The aim here is to find the share of As replaced by P that gives AlAs (rock salt) a mean nearest-neighbour distance of 2.63 Å within 0.01 Å. All calculations were done with r2SCAN in GPAW. Only 0, 25, 50, 75 and 100 % can be used as settings.

I started at 75 %, which gives 2.55 Å. Because the result is too low and a single point gives no direction, the next run was at 100 %. It yields 2.53 Å.

The last step went in the wrong direction, so I moved to the other side, to 25 %. It gives 2.61 Å. Drawing a straight line through the two most recent results puts the target at roughly 6 %. The nearest setting I can use is 0 %. It gives 2.63 Å. This falls within the tolerance, which ends the search after four runs.

Below, each run mentioned in the text appears in the order in which I performed it.

```
share replaced (%)  mean nearest-neighbour distance (Å)
75                                                 2.55
100                                                2.53
25                                                 2.61
0                                                  2.63
```